## Setting the biaxial strain in the (001) plane to match a wanted mean nearest-neighbour distance for Al2In3As2P3 (Cm)

This search looks for the biaxial strain in the (001) plane that brings the mean nearest-neighbour distance of Al2In3As2P3 (Cm) to 2.472 Å within 0.001 Å, using UPET with PET-OMat-S. Calculations are possible at -1.5, -0.75, 0, +0.75 and +1.5 %, and at no other settings.

To begin, we calculate at 0 %. The result is 2.466 Å.

We know that stretching a crystal usually moves its atoms apart. With the current value too low, the workflow steps to +0.75 % and obtains 2.472 Å. This is within the tolerance of the target, so the search stops here.